This search covers 14 crystals that contain molybdenum. We seek a mean nearest-neighbour distance of 1.936 Å within 0.030 Å. Each candidate is calculated in turn with CHGNet 0.3.0 in the chgnet package.

For each candidate, the known mean atomic mass is given below.

| candidate | structure | mean atomic mass (u) |
|---|---|---|
| MoSnO4 | Pmn2_1 | 46.44 |
| CuMoF6 | R-3 | 34.19 |
| MoTeS | F-43m | 85.20 |
| Li2TiMoO6 | R3 | 25.37 |
| W3MoO12 | I4mm | 52.47 |
| Nb2Mo5 | Fmmm | 95.08 |
| CaMoO4 | I4_1/a | 33.34 |
| MoN | NiAs type | 54.98 |
| CrMoO6 | P4/mmm | 30.49 |
| ReMoN2O2 | Pc | 57.03 |
| MoTe2O9 | P4/mmm | 41.26 |
| BaMoO3 | cubic perovskite | 56.26 |
| VMoO5 | I4mm | 32.41 |
| W4MoN5 | Amm2 | 90.13 |

Among crystals that contain molybdenum, those with a higher mean atomic mass mostly have a larger mean nearest-neighbour distance, according to earlier results. The search uses this trend.

We start with Li2TiMoO6. It gives 1.902 Å.

Since the value is too low, we try CrMoO6. Its mean atomic mass of 30.49 u is higher. The result is 1.852 Å.

CrMoO6 breaks the rule of thumb. Its result lies further from the target. Other factors besides mean atomic mass matter. The search continues. Since the value is too low, we try CuMoF6. Its mean atomic mass of 34.19 u is higher. The result is 2.004 Å.

Too high, so a crystal with a lower mean atomic mass is tried: VMoO5, at 32.41 u, which gives 1.852 Å.

Since this is too low, a crystal with a higher mean atomic mass is taken next: CaMoO4, with a mean atomic mass of 33.34 u, which gives 1.921 Å.

It meets the target within the tolerance. The search ends after five runs.